This section determines the share of N replaced by C for which the lattice parameter b of Zr3HfN4 (I4/mmm) is 6.642 Å within 0.008 Å. All runs use PBE in VASP 6.6.1. Runs are available at 0, 37.5, 50, 75 and 100 % and at no intermediate or further settings.

The run at 37.5 % is the first and gives 6.541 Å. The value is below the target, and the direction of change is not yet known, so a second run is done at 75 %, giving 6.600 Å. The last step did not go far enough, although the direction was correct. The run at 100 % gives 6.639 Å. This is within the tolerance, so the search ends after three runs.